**Screening crystals of space group Pm-3m for a specified net spin moment per atom**

Which of 14 crystals of space group Pm-3m has a net spin moment per atom of 0.5 μB, within 0.1 μB? To find out, the net spin moment per atom was calculated for one candidate after another with r2SCAN in VASP.

The table below lists the volume per atom of each candidate, taken from earlier calculations.

| candidate | volume per atom (Å³) |
|---|---|
| Fe3NiN | 10.743 |
| Mn4Co8Pb3Sb | 13.820 |
| Zr3VN4 | 11.592 |
| Mg3NiO4 | 9.138 |
| Gd3InN | 23.182 |
| Ti3VN4 | 9.426 |
| Co4N | 10.197 |
| AlFe3C | 10.916 |
| TiCr3N4 | 9.209 |
| CeB6 | 9.973 |
| Fe3RhN | 11.341 |
| Mn3PdN | 12.802 |
| MgFe3O4 | 9.652 |
| Fe3PdN | 11.447 |

For crystals of space group Pm-3m, earlier results suggest that a larger volume per atom usually goes with a larger net spin moment per atom. This trend helped to decide which candidate to try next.

1. I began with Mg3NiO4, which gives 0.0 μB.
2. As this is too low, a crystal with a larger volume per atom was needed, and Fe3NiN, at 10.743 Å³, gives 1.8 μB.
3. The last two results give a linear estimate of about 9.584 Å³ for the volume per atom. Among those left, MgFe3O4 comes nearest at 9.652 Å³, and its result is 1.5 μB.
4. As this is too high, a crystal with a smaller volume per atom was needed, and TiCr3N4, at 9.209 Å³, gives 1.1 μB.

The closest result obtained was 0.0 μB, for Mg3NiO4. According to the trend in the results and the guiding rule, a volume per atom between 9.138 Å³ and 9.209 Å³ would be needed, but no candidate left to try had a value in that range, and so the search was brought to an end at this point.